The question is which pressure brings the Fermi velocity of NbAu2 (P6/mmm) to 6.51 ×10⁵ m/s, within 0.05 ×10⁵ m/s. It is answered by LAK calculations carried out with VASP 6.6.1. Runs are available at 0, 4, 8 and 12 GPa and at no intermediate or further settings.

The first run, at 0 GPa, gives 6.41 ×10⁵ m/s. With the first run at the edge of the range giving too low a value, the search could only move in one direction. 8 GPa was therefore used next and gave 6.83 ×10⁵ m/s.

The results at 0 GPa and 8 GPa enclose the target. A run at 4 GPa, which lies between these settings, gives 6.64 ×10⁵ m/s. Since 0 GPa and 4 GPa are neighbours and their results bracket 6.51 ×10⁵ m/s without either falling within the tolerance, no setting satisfies the search. The nearest result, 6.41 ×10⁵ m/s, belongs to 0 GPa. By linear interpolation the target would be reached at about 1.7 GPa.